**Selecting from crystals of space group P6/mmm by maximum zone-centre phonon frequency without LO shift**

The task is to find, among 13 crystals of space group P6/mmm, a crystal whose maximum zone-centre phonon frequency without LO shift is 247.7 cm⁻¹, within 20.0 cm⁻¹. Each candidate is calculated in turn with PET-OMat-S as implemented in UPET 0.3.1.

Earlier calculations provide the volume per atom for every candidate. These values are collected below.

```
candidate   volume per atom (Å³)
ZrFe6Si6                  12.342
MgZrIr6Si4                15.959
ZrAg3B2                   14.679
ScCo3B2                   10.239
CaZrNi10                  13.144
WSO6                      13.198
HfFe6Si6                  12.271
VP2                       13.031
LiAu2                     17.906
TiFe6Si6                  12.045
YMg3Si2                   20.646
BaTiGa4                   22.192
LaTiPb4                   28.972
```

Among crystals of space group P6/mmm, a larger volume per atom has mostly gone together with a lower maximum zone-centre phonon frequency without LO shift in earlier results, and the choice of candidates is guided by this.

We start with MgZrIr6Si4, which gives 506.2 cm⁻¹.

The result lies above the target. Moving to a larger volume per atom, we calculate YMg3Si2 (volume per atom 20.646 Å³) and find 397.1 cm⁻¹.

From the last two results, a linear estimate suggests a volume per atom of about 27.064 Å³. We therefore calculate LaTiPb4, whose volume per atom of 28.972 Å³ is the closest left, and obtain 100.7 cm⁻¹.

This is too low, so a crystal with a smaller volume per atom comes next: BaTiGa4, whose volume per atom is 22.192 Å³. It gives 228.5 cm⁻¹.

The result for BaTiGa4, 228.5 cm⁻¹, is within the tolerance, which completes the search after four runs.